### A target formation energy among crystals that contain lead

This workflow searches 11 crystals that contain lead for one whose formation energy equals -2.18 eV/atom to within 0.10 eV/atom, calculating candidates one after another with PBE in CP2K.

For each candidate, the volume per atom is known from previous calculations. The values are as follows.

```
candidate            volume per atom (Å³)
Si5Ge2Pb5 (Pmm2)                    29.29
Hf3Ge2PbC2 (Cmm2)                   22.36
ZrNb2Pb3O9 (Pm)                     14.21
GePb6C5 (Cm)                        21.57
SrZrSnPbO6 (I-4)                    14.31
HgPb2Se3 (Immm)                     28.43
SrAl2PbO6 (P4/mmm)                  11.25
PbSb2As2O9 (I4/mmm)                 16.01
Ta2PbAs2O9 (I4/mmm)                 12.73
GePb2C (P3m1)                       26.46
HfTi2Pb3O9 (Cmmm)                   13.09
```

Earlier results for crystals that contain lead indicate that a larger volume per atom mostly goes with a higher formation energy, and the workflow uses this to choose among the candidates.

1. The first candidate is Ta2PbAs2O9, whose formation energy comes out as -1.82 eV/atom.
2. Since the result lies above the target, a crystal with a smaller volume per atom is taken next: SrAl2PbO6, at 11.25 Å³, which gives -2.20 eV/atom.

After two runs, SrAl2PbO6 gives -2.20 eV/atom, close enough to -2.18 eV/atom to end the search.